Our goal: tune the pressure until the band gap of TaSbO5 (Cmmm) comes to 0.51 eV, to within 0.05 eV. Each run is a PBEsol calculation done in SIESTA 5.4.2. Keep in mind that runs are possible only at 0, 5, 10 and 20 GPa, and at no other setting.

Starting at 5 GPa, we get 0.16 eV. That is too low, and from one run we can't tell which way to go. So we try 20 GPa as well, which gives 1.04 eV. If we draw a straight line through the last two points, it hits the target near 11.0 GPa. So we run at 10 GPa, the closest available setting, and get 0.49 eV. That is within the tolerance of the target, so the search ends here.